Calculations with PET-OMAD-S, carried out in UPET for one candidate after another, are used to find which of 14 crystals of space group P3m1 has a Young's modulus of 70 GPa within 7 GPa.

Values of the mean nearest-neighbour distance, known from earlier calculations, are available for all candidates and are gathered below.

\begin{tabular}{lr}
\hline
candidate & mean nearest-neighbour distance (Å) \\
\hline
Ta2WSi3C6 & 1.95 \\
Al3Ga3Sb2As4 & 2.49 \\
NbWSi2C4 & 1.94 \\
Ga6PN5 & 1.98 \\
TiMoSiGe & 2.55 \\
HfTiMoN3 & 2.14 \\
Zn2Hg2TeS3 & 2.44 \\
Ga2In4Sb5As & 2.69 \\
Zn3Hg3TeS5 & 2.40 \\
AlInBi2 & 2.80 \\
Zn4Te3Se & 2.56 \\
TiTaSi2C4 & 1.94 \\
CdHg3Se2S2 & 2.56 \\
SiGe11 & 2.44 \\
\hline
\end{tabular}

Earlier results for crystals of space group P3m1 show that those with a larger mean nearest-neighbour distance mostly have a lower Young's modulus. This trend guides the choice of candidates.

We begin with CdHg3Se2S2, which gives 38 GPa. Since the value falls short of the target, the search moves to Zn2Hg2TeS3, whose mean nearest-neighbour distance of 2.44 Å is smaller. Its result is 47 GPa. Fitting a straight line to the last two results gives about 2.13 Å as the mean nearest-neighbour distance for the target. With 2.14 Å, HfTiMoN3 is the nearest candidate left, and it comes out at 206 GPa. A straight line through the last two results puts the target at a mean nearest-neighbour distance of about 2.40 Å. Of the crystals left, Zn3Hg3TeS5 comes nearest, at 2.40 Å, and gives 54 GPa. No further candidate remains whose mean nearest-neighbour distance lies between 2.14 Å and 2.40 Å, the range in which the results so far and the rule of the search locate a crystal with 70 GPa. The best approach to it was made by Zn3Hg3TeS5, at 54 GPa, and the search is concluded.